Among 13 crystals of four elements, one with a band gap of 3.495 eV, within 0.100 eV, is sought. Candidates are calculated one at a time with HSE12 in VASP 6.6.1. The crystal structures were relaxed beforehand with r2SCAN. The mean atomic mass of each candidate is already known:

```
candidate,structure,mean atomic mass (u)
Ni4WMo3Se16,C2,82.1
SiSnPb2Sb4,I-4,131.0
MgSnAsP,I2_12_12_1,62.2
AlCuTeS,P-4,62.5
Cu2HgGeTe4,I-42m,113.8
Cu2HgSnS4,I-42m,71.8
Al2CuAsSe2,I-4m2,58.4
AlCd2AgSe4,Amm2,84.4
Ni4WMo3O16,C2,40.1
SrGaSiH,P3m1,46.6
Cu2HgGeS4,I-42m,66.1
MgAl2AgAu2,P-3m1,96.7
Cu2HgSnSe4,I-42m,95.3
```

The choice rests on earlier results for crystals of four elements, in which a higher mean atomic mass mostly comes with a smaller band gap. The first calculation, for Cu2HgSnS4, gives 1.068 eV. Since the value is too low, Ni4WMo3O16 follows, with its lower mean atomic mass of 40.1 u. The result is 3.486 eV. This crystal is the one that was looked for, so the search ends here.